There are 12 crystals of three elements to choose from, and the aim is a band gap of 7.4 eV, within 0.3 eV. Each candidate's band gap is computed separately at the HSE12s level in VASP. All structures had been relaxed beforehand at the HSE06+D3 level. The mean atomic mass is already known for every candidate and is listed in the following table.

\begin{tabular}{lrr}
\hline
candidate & structure & mean atomic mass (u) \\
\hline
PbH3F & Pnma & 46 \\
H3CF & P2\_1/c & 7 \\
As2Te2S & R-3m & 87 \\
SiSeS & P2/m & 46 \\
Ca2Al2Se5 & P-3m1 & 59 \\
Zn2Al2Se5 & P-3m1 & 64 \\
GeH3F & P2\_1/c & 19 \\
GeSeS & P2\_1/c & 61 \\
Al2Cd2Se5 & P-3m1 & 75 \\
Mg2Al2Se5 & P-3m1 & 55 \\
SiH3F & P2\_1/c & 10 \\
GeSeS & Pc & 61 \\
\hline
\end{tabular}

Among crystals of three elements, a higher mean atomic mass has generally gone together with a smaller band gap in earlier results. The search makes use of this.

For GeSeS (Pc), the first crystal calculated, the band gap is 2.8 eV. The next candidate, GeH3F, has a lower mean atomic mass, namely 19 u, since the last result was too low. Its value is 7.2 eV. The result agrees with the target of 7.4 eV to within the tolerance, so this crystal is the one required.